The pressure required for a set maximum atomic spin moment in MnFe2Co4Ni5 (Pmmm)

Exercise: at which pressure does the maximum atomic spin moment of MnFe2Co4Ni5 (Pmmm) reach 3.20 μB, within 0.01 μB? We answer this with r2SCAN+rVV10 calculations in the unnamed plane-wave code. Consider only 0, 4, 8 and 12 GPa, since runs at any other setting are not possible here.

At 0 GPa, the calculation yields 3.38 μB. At the outermost setting the value is too high. The remaining candidates all lie on one side, and the next is 8 GPa. This run gives 3.26 μB. Drawing a straight line through the last two results puts the target near 12.0 GPa. The closest setting available is 12 GPa. It gives 3.20 μB. This lies within the tolerance, and the search ends.